For Li2VCrO4 (C2/m), the strain along [001] under uniaxial stress giving a volume per atom of 9.31 Å³ within 0.01 Å³ is located by calculations with PET-OMat-S in UPET 0.3.1. Calculations are available only at the following settings: -3, -1.5, 0, +1.5 and +3 %.

Run 1 is made at 0 % and gives 9.34 Å³. It is known that stretching a crystal usually gives it more volume. As the value was too high, the search moved to −3 %, and the result was 9.21 Å³. The target lies between the results at −3 % and 0 %, so the next run is at −1.5 %, between the two. It gives 9.27 Å³. The target of 9.31 Å³ falls between the results for −1.5 % and 0 %, which are neighbouring settings. Both results miss it by more than the tolerance. The nearest is 0 %, which gives 9.34 Å³. On a straight line between the two, the target corresponds to roughly −0.6 %.